Problem: at which pressure does the lattice parameter b of HfSi3GeSnN8 (Pm) reach 3.0840 Å, within 0.0020 Å? Calculations with PET-MAD-S 1.6 in UPET answer this. The setting must be one of 0, 1.5, 3, 4.5 and 6 GPa, as no other runs are possible.

A first calculation at 0 GPa yields 3.0931 Å. Next step: 1.5 GPa, chosen because the value is too high and pressure usually shortens the lattice parameters. This run gives 3.0840 Å. Here the result meets the target of 3.0840 Å within the tolerance, and the search is finished.